Calculations with PBEsol, performed in GPAW, are used to determine the biaxial strain in the (0001) plane at which ScTaInC (P6_3mc) attains a volume per atom of 16.077 Å³, within 0.040 Å³. Results may be obtained at -1.6, -0.8, 0, +0.8 and +1.6 %, but not at intermediate or other settings.

The search begins at 0 %, where the result is 16.257 Å³. At this stage the result was too high. It is known that stretching a crystal usually gives it more volume. Accordingly, the search moved to -1.6 %, where the calculated value was 15.869 Å³.

A straight line through the last two runs reaches the target at about -0.74 %. The nearest available setting, -0.8 %, gives 16.062 Å³. This result lies within the tolerance, and the search ended.

In order of execution, the runs were as follows.

| strain (%) | volume per atom (Å³) |
|---|---|
| 0 | 16.257 |
| -1.6 | 15.869 |
| -0.8 | 16.062 |